**Which biaxial strain in the (11-20) plane gives InCuO2 (R-3m) the wanted volume per atom**

Here I determine the biaxial strain in the (11-20) plane at which InCuO2 (R-3m) reaches a volume per atom of 13.970 Å³, within 0.020 Å³, by calculation with PET-OMAD-S in UPET. The settings available to me are 0, +0.75, +1.5 and +2.25 %, and nothing in between.

I start at 0 %, which gives 13.652 Å³.

With the value too low, I use the fact that stretching a crystal usually gives it more volume and pick +1.5 % next. This gives 13.850 Å³.

A straight line through the last two runs reaches the target at about +2.41 %. The nearest available setting is +2.25 %, which gives 13.958 Å³.

The result lies within the tolerance, and I end the search.